The task is to find which of 9 crystals of space group Cmmm has a formation energy of -3.05 eV/atom, give or take 0.10 eV/atom. Each candidate is calculated in turn with PBE, using GPAW 26.7.0.

Here is the mean nearest-neighbour distance for each candidate, as found in earlier calculations.

| candidate | mean nearest-neighbour distance (Å) |
|---|---|
| TiW | 2.7486 |
| LaNbO4 | 2.0590 |
| ScNbO4 | 2.0042 |
| YNbO4 | 2.0298 |
| HfTiN | 2.1434 |
| YRu2ReSi2 | 2.5640 |
| CoCu | 2.4522 |
| WMoSi4 | 2.6109 |
| NiRu | 2.5557 |

For crystals of space group Cmmm, earlier results suggest a useful rule: where the mean nearest-neighbour distance is larger, the formation energy is mostly higher too. This helps decide which candidate to try.

The calculation for YRu2ReSi2, the first candidate, gives -0.49 eV/atom. The result is above the target. Turning to a crystal with a smaller mean nearest-neighbour distance, we pick LaNbO4 (2.0590 Å) and get -2.90 eV/atom. A linear estimate from the two latest results suggests a mean nearest-neighbour distance of roughly 2.0276 Å. Among those not yet tried, YNbO4 is nearest, with 2.0298 Å. Its result is -3.05 eV/atom. This is close enough to the target of -3.05 eV/atom, so this crystal is the one the search was looking for, found after three runs.